# Which pressure gives Zr2TiGeO8 (Cm) the wanted density

To find the pressure that gives Zr2TiGeO8 (Cm) a density of 5.09 g/cm³ within 0.03 g/cm³, I ran PBEsol calculations in SIESTA. Runs are possible only at 0, 5, 10, 15 and 20 GPa.

The first setting is 0 GPa. The result is 4.53 g/cm³. The value so far is too low. Since pressure raises the density, the next run was 10 GPa, which gave 4.81 g/cm³. The last two runs give a linear estimate of about 20.0 GPa. The next run is at 20 GPa, the nearest setting, and gives 5.07 g/cm³. This meets the target of 5.09 g/cm³ within the tolerance, and the search stops after three runs.